**Screening crystals of space group R-3m that contain tellurium for a target elastic constant C12**

This section follows a search through 13 crystals of space group R-3m that contain tellurium for an elastic constant C12 of 17.76 GPa, with a tolerance of 1.00 GPa, where each candidate was calculated in turn with PBEsol in VASP. The table below lists the mean nearest-neighbour distance of each candidate, as known from earlier calculations.

| candidate | mean nearest-neighbour distance (Å) |
|---|---|
| LiBiTe2 | 3.02 |
| Cd2TeS | 2.81 |
| KLaTe2 | 3.28 |
| YTlTe2 | 3.14 |
| ZnPbTe2 | 2.95 |
| RbYTe2 | 3.20 |
| Sn2TeS | 2.95 |
| KYTe2 | 3.17 |
| TlSbTe2 | 3.13 |
| Pb2TeS | 3.03 |
| CsYTe2 | 3.24 |
| ScAuTe2 | 2.64 |
| LiSbTe2 | 2.99 |

Among crystals of space group R-3m that contain tellurium, a larger mean nearest-neighbour distance has mostly gone along with a lower elastic constant C12 in earlier results, which served as a guide in this search.

The search begins with ZnPbTe2, which gives an elastic constant C12 of 40.45 GPa.

The value is too high, which points to a crystal with a larger mean nearest-neighbour distance, and KLaTe2, whose mean nearest-neighbour distance is 3.28 Å, yields 15.34 GPa.

A linear estimate based on the last two results suggests a mean nearest-neighbour distance of about 3.25 Å. The nearest remaining candidate is CsYTe2, at 3.24 Å, with a result of 14.64 GPa.

The value for CsYTe2 runs counter to the rule of thumb and moves away from the target, so the mean nearest-neighbour distance alone does not settle the matter, and the search continues. Being too low, the result leads to RbYTe2, a candidate with a smaller mean nearest-neighbour distance of 3.20 Å. Its calculation gives 15.43 GPa.

A linear estimate from the two latest results places the target near a mean nearest-neighbour distance of 3.08 Å, so TlSbTe2, whose mean nearest-neighbour distance of 3.13 Å is the closest among those remaining, is next. It gives 17.09 GPa.

This crystal meets the target within the tolerance and ends the search.